**Which of the crystals of space group P4/mmm has the wanted mean nearest-neighbour distance**

Which of 12 crystals of space group P4/mmm comes to a mean nearest-neighbour distance of 2.784 Å, give or take 0.030 Å? To find out, PBEsol calculations in the unnamed code are run for one candidate at a time.

What is known beforehand is the mean atomic mass of each candidate, as given below.

```
candidate   mean atomic mass (u)
Ba2Zr3PbO9                    60
BaCaHf2O6                     63
ZrHfSiGe                      93
MgZn3O4                       36
InSb2BrO4                     63
CoRu2Sn                       95
Mg2AsH                        31
Ti2SnPbO6                     52
Ca2TiMoO6                     32
BaZrGa2O6                     46
AuPdSn4                      130
Sr2HfNbO6                     54
```

For crystals of space group P4/mmm, earlier calculations indicate that where the mean atomic mass is higher, the mean nearest-neighbour distance is mostly larger as well. This trend steers the search.

The first candidate is Mg2AsH, with a calculated mean nearest-neighbour distance of 2.276 Å. As the result is too low, the search moves to a higher mean atomic mass and takes CoRu2Sn (95 u), which comes out at 2.614 Å. By a linear estimate from the last two results, the target corresponds to a mean atomic mass near 127 u. The closest remaining candidate is AuPdSn4 (130 u), which yields 2.818 Å. The search ends here without a match. Taken together, the results so far and the rule that guided the search place the mean atomic mass of the wanted crystal between 95 u and 130 u, yet none of the untried candidates falls in that range. The closest value found was that of AuPdSn4, at 2.818 Å.